In this exercise, the density of 14 crystals of space group R3m is calculated one candidate at a time, using LDA in VASP 6.6.1, until one comes within 0.3 g/cm³ of 11.8 g/cm³. The mean atomic mass needs no calculation, as it is known for all candidates. It is shown in the table below.

| candidate | mean atomic mass (u) |
|---|---|
| MoSeS | 68.99 |
| AlBPN | 20.69 |
| NaAlSeS | 40.25 |
| AlBP2 | 24.93 |
| MgZn4HgS6 | 56.56 |
| Hf2NbCr2N5 | 62.39 |
| B2SbP | 43.59 |
| Sn4SeS7 | 64.85 |
| TiSi4C5 | 22.03 |
| AlBSbN | 43.39 |
| AlBAsN | 31.68 |
| Ag4HgRh2Si | 108.25 |
| Co3Cu3Sn2 | 75.61 |
| Al4Cd2Se7S | 65.54 |

For crystals of space group R3m, previous calculations suggest that the mean atomic mass and the density tend to rise together. We choose the next candidate on that basis.

First, Hf2NbCr2N5 is calculated, giving a density of 10.6 g/cm³. The result is below the target, so we move to a crystal with a higher mean atomic mass. We choose Co3Cu3Sn2 (75.61 u), which gives 9.0 g/cm³. This result for Co3Cu3Sn2 goes against the rule of thumb, moving away from the target. The mean atomic mass is evidently not the only factor, so the search goes on. Since the value is too low, we try Ag4HgRh2Si, whose mean atomic mass is higher at 108.25 u. The result is 11.7 g/cm³. This is the crystal we were looking for, so the search stops here.